The goal is a mean nearest-neighbour distance of 1.858 Å, within 0.020 Å. We test 12 crystals of three elements one by one, using CHGNet 0.3.0 in the chgnet package.

The mean atomic mass is known for every candidate. It is listed below.

| candidate | mean atomic mass (u) |
|---|---|
| ZrSiO4 (Cmmm) | 31 |
| MgSiO3 (Pnma) | 20 |
| Ti3VO8 (Immm) | 27 |
| NaMnO2 (C2/m) | 27 |
| Hf3SiO8 (C2/m) | 58 |
| Hf3TiO8 (P-43m) | 59 |
| ZnCO3 (R-3c) | 25 |
| TaVCo4 (F-43m) | 78 |
| NdRh2Si2 (I4/mmm) | 81 |
| Si3Ge2Sn (P3m1) | 58 |
| ZrTiN2 (R-3m) | 42 |
| GaInP2 (Pmn2_1) | 62 |

Earlier results for crystals of three elements show that a higher mean atomic mass mostly goes with a larger mean nearest-neighbour distance. This guides the choice. A first calculation, for NaMnO2, gives 2.072 Å. Too high, so a crystal with a lower mean atomic mass is tried: MgSiO3, at 20 u, which gives 1.855 Å. The result is close enough to 1.858 Å, so this is the crystal looked for.